The aim was to find the biaxial strain in the (001) plane at which the mean nearest-neighbour distance of SrCa3Zn2N4 (Amm2) came to 2.076 Å, within 0.001 Å. The runs used r2SCAN in VASP. Only a fixed set of settings was available for the simulations: -0.75, 0, +0.75 and +1.5 %.

The search began at 0 %, which gave 2.070 Å. Since the result fell short and a single run said nothing about the direction, +1.5 % was tried next. It gave 2.060 Å. Fitting a straight line to the last two runs gave an estimate of about −0.90 %. The closest available setting was −0.75 %, and it yielded 2.076 Å. This result fell within the tolerance, so no further runs were needed. In all, the search took three runs.